The aim of this search is to find the biaxial strain in the (001) plane at which the volume per atom of InSb (I-4m2) reaches 27.07 Å³, within 0.03 Å³. The question is answered with PBEsol calculations in VASP. It should be kept in mind that the runs are restricted to the settings -1, -0.5, 0, +0.5 and +1 %.

The initial run is made at 0 % and gives 26.74 Å³. Stretching a crystal usually gives it more volume, as is known from physics. With the current value too low, this fixes the side on which the next setting lies, and +1 % was therefore run. Its result was 27.08 Å³. With this result the target of 27.07 Å³ is met within the tolerance, and the search ends.